We want to find the strain along [100] under uniaxial stress that brings the uniaxial stress of TiAl (P4/mmm) to 1.5 GPa, give or take 0.3 GPa, using EAM in LAMMPS. Runs can be done at -2, -1, +1 and +2 %, but not at any setting in between or beyond.

The search begins at −1 %, with a result of −1.9 GPa. The current result is too low. Given that more stretching needs more tensile stress, the setting +2 % is the sensible next step, and it yields 3.0 GPa. Drawing a straight line through the last two points puts the target near +1.1 %, so we run at +1 %, the closest setting available, and get 1.6 GPa. That meets the target of 1.5 GPa. The search is complete after three runs.